Determination of the pressure at which Sb2Te3 (R-3m) attains a target lattice parameter c

It was to be determined at which pressure the lattice parameter c of Sb2Te3 (R-3m) comes to 29.64 Å within 0.08 Å. Calculations were performed with VASP 6.6.1 at the PBE+D3(BJ) level. For this search, computations are limited to the settings 0, 1.5, 3 and 6 GPa.

A first calculation was made at 0 GPa, yielding 29.82 Å. So far the result is too high. It is known that pressure usually shortens the lattice parameters. Accordingly, 3 GPa is chosen as the next setting, and 29.17 Å is obtained.

A straight line through the last two runs reaches the target at about 0.8 GPa. The nearest available setting, 1.5 GPa, was used next and gave 29.42 Å. The target of 29.64 Å is bracketed by the results for 0 GPa and 1.5 GPa, two neighbouring settings, yet it is not met within the tolerance by either. Of the two, 0 GPa comes closest, with 29.82 Å. If a straight line is drawn between the results, the target is reached at about 0.7 GPa.